Calculations with r2SCAN in the unnamed code locate the share of Ga replaced by Cd that brings the maximum gap near the Fermi level of Al2Ga4AsP5 (Pmm2) to 1.52 eV, within 0.04 eV. The runs are restricted to 0, 6.25, 12.5 and 25 %.

The first run, at 6.25 %, gives 1.64 eV.

This is too high, and the direction is not yet known, so a second run is made at 12.5 %, giving 1.62 eV.

Going further in the same direction, the run at 25 % gives 1.40 eV.

Between the neighbouring settings 12.5 % and 25 %, the result passes 1.52 eV, but neither setting comes within the tolerance. 12.5 % comes closest, with 1.62 eV. A linear estimate puts the target at about 18.2 %.